Calculations with MACE-MPA-0 in MACE 0.3.16 were used to find the pressure that brings the lattice parameter a of La2MoN2O2 (P-6m2) to 3.51 Å within 0.01 Å. The computed settings are restricted to 0, 2.5, 5 and 10 GPa.

At 2.5 GPa, the first calculation yields 3.56 Å. It is known that pressure usually shortens the lattice parameters. As the value so far is too high, the next run used 5 GPa and yielded 3.54 Å. Drawing a straight line through the last two points places the target at about 8.8 GPa. The run at 10 GPa, the nearest available setting, gives 3.51 Å. This meets the target within the tolerance, so the search terminates.